## Matching a target minimum optical phonon frequency within crystals of space group P6_3/mmc

Which of 10 crystals of space group P6_3/mmc has a minimum optical phonon frequency of 27 cm⁻¹, within 2 cm⁻¹? I calculate the minimum optical phonon frequency with PBEsol in GPAW 26.7.0, one candidate at a time.

From earlier calculations I already have the bulk modulus for every candidate:

```
candidate	bulk modulus (GPa)
RbBiTe2	27.5
ScInSe3	60.7
NaAuSe	41.4
Na3Sb	20.7
AlW3C2	254.2
CsHgSb	23.6
Ta2Al3Pt	189.7
TaC	267.6
Al3Sn	67.3
SiGe	81.9
```

For crystals of space group P6_3/mmc, earlier results link a higher bulk modulus to a higher minimum optical phonon frequency in most cases. I pick candidates with this in mind.

I start with RbBiTe2, which gives 23 cm⁻¹. Below the target. A crystal with a higher bulk modulus comes next, NaAuSe with 41.4 GPa, giving 29 cm⁻¹. This crystal meets the target, and I end the search.